**Matching a required density of states near the Fermi level within a set of films that contain nickel**

Using CP2K at the PBE level, I search 11 films that contain nickel for a density of states near the Fermi level of 0.330 states/eV per atom, with a tolerance of 0.020 states/eV per atom, calculating one candidate at a time. I start from the mean nearest-neighbour distance values of the candidates, known from earlier calculations and collected in the following table.

```json
[
  {"candidate": "NiPd2IrGe2(010)", "crystal structure": "P2_1/m", "film": "3.8 Å", "mean nearest-neighbour distance (Å)": 2.483},
  {"candidate": "CoNi2RuSi4(110)", "crystal structure": "–", "film": "8 Å, Co at the surface", "mean nearest-neighbour distance (Å)": 2.401},
  {"candidate": "Al4Ni(110)", "crystal structure": "I4/m", "film": "17.3 Å", "mean nearest-neighbour distance (Å)": 2.553},
  {"candidate": "YNi(010)", "crystal structure": "Pnma", "film": "8.2 Å", "mean nearest-neighbour distance (Å)": 2.578},
  {"candidate": "HfTiNi2Si4(100)", "crystal structure": "–", "film": "8 Å, Hf at the surface", "mean nearest-neighbour distance (Å)": 2.413},
  {"candidate": "TiNbNi2Si4(100)", "crystal structure": "–", "film": "8 Å, Nb at the surface", "mean nearest-neighbour distance (Å)": 2.402},
  {"candidate": "NiSiGe(110)", "crystal structure": "half-Heusler", "film": "7.8 Å", "mean nearest-neighbour distance (Å)": 2.391},
  {"candidate": "NiW2(101)", "crystal structure": "I4/mmm", "film": "8.9 Å", "mean nearest-neighbour distance (Å)": 2.547},
  {"candidate": "Ni3Pd5Ir2Ge10(100)", "crystal structure": "–", "film": "9 Å, Ir at the surface", "mean nearest-neighbour distance (Å)": 2.460},
  {"candidate": "Hf2NiRu(110)", "crystal structure": "Heusler", "film": "9.1 Å", "mean nearest-neighbour distance (Å)": 2.679},
  {"candidate": "Ni3B2P(001)", "crystal structure": "–", "film": "9 Å, P at the surface", "mean nearest-neighbour distance (Å)": 2.011}
]
```

I guide the selection by a trend seen in earlier results for films that contain nickel: a larger mean nearest-neighbour distance mostly comes with a higher density of states near the Fermi level. I begin with NiW2(101) and find a density of states near the Fermi level of 0.843 states/eV per atom. Too high. A crystal with a smaller mean nearest-neighbour distance comes next, namely Ni3B2P(001) at 2.011 Å, which gives 0.320 states/eV per atom. This crystal is the one sought, as its value is close enough to 0.330 states/eV per atom to meet the tolerance.